**Adjusting share of Ir replaced by Co to reach a target net spin moment per atom in InFe3Ir4 (Pmmm)**

For InFe3Ir4 (Pmmm), the share of Ir replaced by Co is sought at which the net spin moment per atom equals 1.68 μB to within 0.01 μB. The calculations employ r2SCAN and were run in the unnamed code. The geometries were not relaxed in the present calculations. They had been relaxed earlier with PBEsol. Runs are possible at 0, 25, 50, 75 and 100 % and at no other settings.

The initial run was made at 0 % and produced 1.66 μB. The starting setting was the most extreme one available. Its value fell short of the target. Settings on the far side do not exist, so the search moved the other way. With 50 %, the value is 1.78 μB. The target is bracketed by the runs at 0 % and 50 %. An intermediate setting, 25 %, gives 1.72 μB. The available settings do not permit a result within the tolerance. The results for 0 % and 25 %, which are adjacent, bracket the target of 1.68 μB without either falling inside the tolerance. The setting 0 % comes nearest, with 1.66 μB, and linear interpolation gives an estimate of about 8 % for the target.